Which of the crystals of space group R-3m that contain nitrogen meets an effective electron mass target

Question: which of 9 crystals of space group R-3m that contain nitrogen has an effective electron mass of 0.31 mₑ, within 0.02 mₑ? The effective electron mass is calculated for one candidate at a time with TPSS in VASP.

Known minimum direct gap per candidate, taken from previous calculations:

| candidate | minimum direct gap (eV) |
|---|---|
| ScInN2 | 2.364 |
| YAlN2 | 2.104 |
| SrCN2 | 4.581 |
| YGaN2 | 1.750 |
| Ca2NCl | 2.395 |
| YSc2GaN4 | 1.487 |
| ScGaN2 | 2.748 |
| InAlN2 | 2.136 |
| YInN2 | 1.759 |

Among crystals of space group R-3m that contain nitrogen, those with a larger minimum direct gap have mostly had a larger effective electron mass in earlier results. The choice follows this trend.

1. Run 1: SrCN2. Result 0.59 mₑ.
2. Since the value is above the target, ScGaN2 follows, with its smaller minimum direct gap of 2.748 eV. It gives 0.49 mₑ.
3. The result is too high. The next candidate is YGaN2, with a smaller minimum direct gap of 1.750 eV. It gives 0.41 mₑ.
4. A smaller minimum direct gap should lower the result. Candidate YSc2GaN4 (1.487 eV) gives 0.31 mₑ.

This crystal is the one sought. Search complete.